Tuning the band gap of LiCl (rock salt) by strain along [001] under uniaxial stress

To find the strain along [001] under uniaxial stress that brings the band gap of LiCl (rock salt) to 7.910 eV (within 0.006 eV), a series of HSE06@PBE calculations was run in GPAW. Relaxation of the crystal structures had been carried out with PBEsol beforehand. Runs are available only at -1.6, -0.8, 0, +0.8 and +1.6 %.

First, at 0 %: 7.880 eV. Too low. With only one point the direction is unclear, so -0.8 % was tried next, giving 7.895 eV.

The next setting comes from a straight line through the last two runs, which hits the target at roughly -1.60 %. Nearest available is -1.6 %, with 7.911 eV. That is within tolerance of the target, so the search stops here.

The table below gives every run from this memo, in order of execution.

```
strain (%),band gap (eV)
0,7.880
-0.8,7.895
-1.6,7.911
```